We want a maximum atomic spin moment of 1.48 μB for Zr3Ta2CrC6 (P3m1), within 0.01 μB. The setting to change is the strain along [1-100] under uniaxial stress. All runs are PBEsol calculations in Quantum ESPRESSO 7.5. The available settings are -3.6, -2.4, -1.2 and 0 %. Runs at any other setting are not possible.

We start at 0 %. The result is 1.51 μB.

The first run used the setting at one end of the range, and its result was too high. Only settings on one side remain. The next run uses −1.2 % and gives 1.47 μB.

This is close enough to 1.48 μB. The search ends after two runs.

To hit 1.48 μB exactly, the setting would be about −0.90 %, interpolated between the runs.